The aim is to find, among 15 films with (010) faces, one with an ionisation energy of 6.365 eV, within 0.100 eV. Candidates are calculated one by one with HSE06@PBE in GPAW. The crystal structures were relaxed beforehand with PBEsol. From earlier calculations, the band gap is known for every candidate:

```
candidate	crystal structure	film	band gap (eV)
Si2Ge(010)	Imma	11.7 Å, H-capped	1.453
Al2GaN3(010)	–	14 Å, Al at the surface	3.612
Rb4PdPtC4(010)	C2/m	5.3 Å	1.458
AlGaInN3(010)	Cm	6.5 Å	2.331
AlH3(010)	Pnnm	11.0 Å	3.973
RbC2N3(010)	Pbcm	9.8 Å	5.571
Zr3Si3H2N6F4(010)	–	7 Å, H at the surface	3.964
Si2GeN4(010)	P2_1/m	4.5 Å	1.914
Na2ZnGeO4(010)	C222_1	7.7 Å	3.926
AlGa2Sb3(010)	Imm2	19.5 Å	1.049
SiO2(010)	Pna2_1	7.0 Å	5.538
Ga4SbAsP2(010)	Cm	10.0 Å	1.304
HfSiO4(010)	Cmmm	9.8 Å	3.010
MgZnO2(010)	Cm	6.5 Å	3.877
Mg3Zn2O5(010)	Immm	6.4 Å	4.116
```

Earlier results for films with (010) faces suggest that a larger band gap usually comes with a higher ionisation energy. The search uses this.

1. The search starts with Mg3Zn2O5(010), which gives 6.503 eV.
2. Too high. Next comes AlH3(010), with a smaller band gap of 3.973 eV. Result: 6.958 eV.
3. AlH3(010) goes against the rule of thumb: its result lies further from the target. The band gap alone does not decide. The search goes on. Since the value is too high, Al2GaN3(010) is tried next for its smaller band gap of 3.612 eV. It gives 6.553 eV.
4. Above the target. HfSiO4(010) has a smaller band gap, 3.010 eV, and gives 8.087 eV.
5. The result for HfSiO4(010) moved away from the target, against the rule of thumb. So the band gap is not all that counts. The search continues. Since the value is too high, Si2Ge(010) is tried next for its smaller band gap of 1.453 eV. It gives 4.774 eV.
6. By a straight line through the two latest results, the target lies near a band gap of 2.201 eV. AlGaInN3(010), at 2.331 eV, is nearest and gives 6.325 eV.

The result lies within the tolerance, so this is the crystal being sought.